**Finding the pressure that gives TaTeO (Pmn2_1) a chosen lattice parameter c**

Calculations with PBEsol, run in VASP 6.6.1, can tell us at which pressure the lattice parameter c of TaTeO (Pmn2_1) comes to 5.515 Å, within a tolerance of 0.004 Å. Only the following settings can be computed: 0, 2.5, 5 and 7.5 GPa.

The search opens at 0 GPa, with a result of 5.592 Å. It is known that pressure usually shortens the lattice parameters. Because the result obtained so far is too high, the next run uses 5 GPa, and it yields 5.542 Å. Following a straight line through the latest two runs leads to roughly 7.7 GPa. At 7.5 GPa, the closest setting, the value is 5.518 Å. With this, the target of 5.515 Å is met within the tolerance, and no further runs are needed.